The question is this. At which share of Y replaced by In does the formation energy of Y3AlO6 (R3) reach −2.8643 eV/atom, within 0.0700 eV/atom? Calculations with SevenNet-0 in SevenNet 0.13.0 will answer it. Only the settings 0, 33.3, 66.7 and 100 % can be computed. Values between them are not available.

A first calculation at 100 % yields −1.9074 eV/atom. The value from the first run is too high. That run used the outermost setting, so nothing lies further in that direction. We therefore turn to 33.3 %, and obtain −2.8897 eV/atom. The target of −2.8643 eV/atom is thus met. The search required two runs.